Among crystals that contain magnesium: finding a crystal with a given effective electron mass

The question was which of 9 crystals that contain magnesium had an effective electron mass of 0.04 mₑ, within 0.01 mₑ. We calculated the effective electron mass one candidate at a time, with PBEsol in ABINIT. Earlier work had computed the band gap for all candidates. The values follow.

| candidate | structure | band gap (eV) |
|---|---|---|
| MgCdGeSnO6 | R3 | 1.569 |
| Ba2Mg4Bi3As | Cm | 0.477 |
| MgZnSe2 | R3m | 1.563 |
| Mg5Te4Se | I-4 | 2.287 |
| MgCd3SeS3 | P3m1 | 0.990 |
| KMgBi | P4/nmm | 0.450 |
| Mg2Ga3InO8 | R-3m | 2.679 |
| CaMg2Bi2 | P-3m1 | 0.493 |
| MgZnAl4O8 | F-43m | 4.419 |

Among crystals that contain magnesium, a larger band gap had mostly gone with a larger effective electron mass in earlier results. We used this to choose. The first candidate was MgZnAl4O8. Its effective electron mass came out as 0.37 mₑ. That was too high. So a crystal with a smaller band gap came next: CaMg2Bi2, with 0.493 eV. It gave 0.04 mₑ. CaMg2Bi2 gave 0.04 mₑ. That met the target of 0.04 mₑ, after two runs.